Here the goal is a volume per atom of 8.50 Å³ for Al2O3 (R-3c), to within 0.01 Å³, by adjusting the biaxial strain in the (0001) plane. I did the calculations with SevenNet-0+D3(BJ) in SevenNet 0.13.0. Runs are only possible at -0.8, 0, +0.8 and +1.6 %, so I'll stick to those.

I started at +0.8 % and got 8.69 Å³.

At this point the value is too high. Since stretching a crystal usually gives it more volume, I moved to −0.8 %, which gave 8.50 Å³.

This is close enough to 8.50 Å³, so no further runs were needed.